At which volume per atom does the pressure of Mo (fcc) come to -7.8 GPa, within 1.0 GPa? This is answered by BLYP calculations carried out in the unnamed plane-wave code. The settings available for runs are limited to 15.337, 16.004, 16.67 and 17.337 Å³.

Starting at 15.337 Å³, the result is 21.7 GPa. It is known that a smaller volume means a higher pressure. With the current value too high, 16.004 Å³ was therefore chosen next, and 9.9 GPa was obtained. Not far enough yet. The next run is made further on, at 16.67 Å³, and gives 0.0 GPa. A straight line through the last two runs reaches the target at about 17.19 Å³. The nearest available setting is 17.337 Å³, which gives -7.5 GPa. With this, -7.8 GPa is matched within the tolerance after four runs, and the search is closed.